### Search among crystals of two elements for a specified density of states near the Fermi level

The task is to find, among 10 crystals of two elements, one whose density of states near the Fermi level equals 0.600 states/eV per atom within 0.010 states/eV per atom. Each candidate is calculated in turn with CP2K at the PBE+D3 level.

Earlier calculations have given the mean nearest-neighbour distance for every candidate. These values are collected below.

| candidate | mean nearest-neighbour distance (Å) |
|---|---|
| GaBi (zinc blende) | 2.776 |
| BaLi2 (P6/mmm) | 3.360 |
| InAs (P4/mmm) | 2.875 |
| InSe (zinc blende) | 2.831 |
| Hg3P2 (Pn-3m) | 2.725 |
| BaAu2 (P6/mmm) | 3.034 |
| ZnCu (CsCl type) | 2.527 |
| BaAl4 (I4/mmm) | 2.855 |
| Bi3Se4 (R-3m) | 2.935 |
| SrIn3 (P6_3/mmc) | 3.231 |

For crystals of two elements, a higher density of states near the Fermi level has mostly been found together with a larger mean nearest-neighbour distance in earlier results, and candidates are chosen on this basis.

1. The search is begun with BaAu2, for which 0.307 states/eV per atom is obtained.
2. As the value lies below the target, BaLi2 is selected, having a larger mean nearest-neighbour distance of 3.360 Å. It gives 0.697 states/eV per atom.
3. A straight line through the last two results puts the target at a mean nearest-neighbour distance of about 3.279 Å. Of the remaining candidates, SrIn3 comes nearest (3.231 Å) and gives 0.607 states/eV per atom.

The target, 0.600 states/eV per atom, is met by this crystal, which is therefore the one sought.